**Picking a crystal by its band gap among films with (001) faces that contain oxygen**

The goal: among 8 films with (001) faces that contain oxygen, find a band gap of 2.99 eV. Within 0.09 eV is fine. The band gap comes from LDA, run in CP2K 2026.2, candidate by candidate. First, the mean nearest-neighbour distance of each candidate. These come from earlier calculations.

| candidate | crystal structure | film | mean nearest-neighbour distance (Å) |
|---|---|---|---|
| Zr3Si3Se4O8(001) | – | 8 Å, Se at the surface | 1.8648 |
| ZrTiO4(001) | P2/c | 7.7 Å | 1.9173 |
| CdO(001) | rock salt | 4.7 Å | 2.3241 |
| Ti2SeO3(001) | – | 9 Å, Se at the surface | 1.9048 |
| SiGeO4(001) | P2_1/c | 7.0 Å | 1.6875 |
| KSClO3(001) | – | 7 Å, S at the surface | 1.7487 |
| MgZnCuO3(001) | – | 9 Å, Cu at the surface | 2.0140 |
| VO2(001) | rutile | 4.2 Å | 1.7894 |

For films with (001) faces that contain oxygen, a larger mean nearest-neighbour distance mostly goes with a smaller band gap. That is what earlier results show. So it guides our choice.

We start with ZrTiO4(001). Its band gap comes out at 2.37 eV.

Too low. So next we want a smaller mean nearest-neighbour distance. That's VO2(001), at 1.7894 Å. It gives 0.00 eV.

The result for VO2(001) moved away from the target. That goes against the rule of thumb. So the mean nearest-neighbour distance isn't all that counts. We keep going. To bring the value up, SiGeO4(001) is calculated next, with a smaller mean nearest-neighbour distance of 1.6875 Å. It yields 3.01 eV.

That matches 2.99 eV. This is the one. It took three runs.